Setting the density of TiFe3O6 (R3) through the biaxial strain in the (0001) plane

At what biaxial strain in the (0001) plane does the density of TiFe3O6 (R3) reach 4.88 g/cm³, to within 0.01 g/cm³? This is answered with a series of PBE calculations in GPAW. No intermediate settings are available, as runs are limited to -1, 0, +1 and +2 %.

We start at +1 %, which gives 4.93 g/cm³. At this point the result is too high. It is known that stretching a crystal usually lowers its density, so the search moves to +2 %, obtaining 4.88 g/cm³. The result is close enough to 4.88 g/cm³, and the search stops here after two runs.